For 10 crystals of three elements, the minimum direct gap is calculated successively with r2SCAN+D3(BJ) in the unnamed plane-wave code until one is found with a value of 1.55 eV, within 0.20 eV. Structural relaxation preceded these calculations and was performed with r2SCAN. The mean atomic mass of each candidate is already known and is listed in the following table.

| candidate | structure | mean atomic mass (u) |
|---|---|---|
| Na3V6N11 | P4bm | 26.43 |
| Mg4ClF7 | Pm | 22.14 |
| CuBiS2 | Pnma | 84.16 |
| LuGaO3 | R3c | 58.54 |
| GaIn5N6 | P31m | 60.66 |
| MgHfO3 | R-3 | 50.16 |
| HfZnO3 | R-3 | 58.37 |
| Y2CdS4 | spinel | 59.78 |
| LaNbSe4 | I4_1/a | 91.28 |
| AlIn6As7 | Cm | 88.60 |

In crystals of three elements, a higher mean atomic mass has usually been associated with a smaller minimum direct gap. This observation, limited to crystals of three elements, guides the order in which candidates are examined.

For GaIn5N6, the first candidate, the minimum direct gap is found to be 0.29 eV.

The value lies below the target. The next candidate is therefore MgHfO3, with a lower mean atomic mass of 50.16 u, and its calculation yields 5.64 eV.

Joining the last two results by a straight line indicates a mean atomic mass of roughly 58.19 u for the target. The nearest remaining candidate is HfZnO3 (58.37 u), which gives 4.87 eV.

Since the value exceeds the target, the search turns to a crystal with a higher mean atomic mass, namely Y2CdS4 (59.78 u). The result is 1.58 eV.

With this value the search is complete, as this crystal meets the requirement.